# Finding the pressure at which BaSnO3 (R-3) reaches a target mean nearest-neighbour distance

The task is to find the pressure at which BaSnO3 (R-3) has a mean nearest-neighbour distance of 2.14 Å, to within 0.01 Å. Calculations with mBEEF, performed in VASP 6.6.1, provide the answer. Runs are available at 0, 5, 10, 15 and 20 GPa and at no other settings.

Starting at 0 GPa, the value comes out as 2.18 Å. Because the current value is too high and pressure usually brings the atoms closer together, the setting is moved accordingly. The run at 5 GPa gives 2.16 Å. A straight line through the last two runs reaches the target at about 10.0 GPa. The nearest available setting is 10 GPa, which gives 2.14 Å. Since this is within the tolerance, the search is complete.